In this section, 12 crystals that contain hafnium were searched for one with a volume per atom of 13.78 Å³ to within 0.20 Å³. The runs were made one after another with PBEsol in the unnamed code. Already known for all candidates was the mean atomic mass, as shown in the following table.

```
candidate,structure,mean atomic mass (u)
SrHfO3,I4/mcm,62.8
Hf2N,P4_2/mnm,123.7
KCaHfBiO6,R3m,56.3
HfN,CsCl type,96.2
HfSi,rock salt,103.3
Hf3TiO8,Pm-3m,59.3
HfC,NiAs type,95.3
Hf3N2,R-3m,112.7
Hf3N4,R-3m,84.5
HfO2,R3,70.2
Hf2B,P6_3/mmc,122.6
Hf2N,P-31m,123.7
```

Earlier results for crystals that contain hafnium had shown that those with a higher mean atomic mass mostly had a larger volume per atom, and this guided the choice. Starting with Hf3TiO8, the calculation gave 10.32 Å³. As the value was below the target, HfN was calculated next, having a higher mean atomic mass, 96.2 u. It gave 10.86 Å³. This was too low, so a crystal with a higher mean atomic mass was taken next: Hf2N (P4_2/mnm), whose mean atomic mass was 123.7 u. It gave 15.08 Å³. By a linear estimate through the last two results, the target lay at a mean atomic mass of about 115.2 u. Of those not yet calculated, Hf3N2, at 112.7 u, came closest. It gave 13.66 Å³. This crystal was therefore the one sought, and the search ended after four runs.